We look for the share of As replaced by Bi that gives LiMgAs (half-Heusler) a density of 4.195 g/cm³, within 0.100 g/cm³, using PBEsol calculations in SIESTA. Keep in mind that calculations are possible at 0, 25, 50, 75 and 100 % only.

We start at 0 % and obtain 2.974 g/cm³. Since the starting setting was an extreme one and its result came out too low, the search can only move in one direction. Trying 25 % gives 3.643 g/cm³. Drawing a straight line through the last two results gives an estimate of about 46 %. We run at 50 %, the nearest available setting, and get 4.207 g/cm³. Since this is within the tolerance, no further runs are needed. In total the search took three runs.